Finding the pressure that gives MgSnPbBr6 (P312) the wanted band gap

This page tracks a search: what pressure brings the band gap of MgSnPbBr6 (P312) to 2.45 eV, to within 0.02 eV? The calculations use HSE06@PBE in GPAW 26.7.0. The crystal structures used here are relaxed beforehand with PBEsol. Only 0, 2, 4, 6 and 8 GPa are available as settings for the runs.

At 0 GPa, the first calculation yields 2.54 eV. We begin at the edge of the range and get a value that is too high. This leaves one direction open, so we continue with 4 GPa and obtain 2.36 eV. Fitting a straight line to the last two runs puts the target near 2.0 GPa. We take 2 GPa, the closest setting, which yields 2.46 eV. The result falls within the tolerance, and we stop after three runs.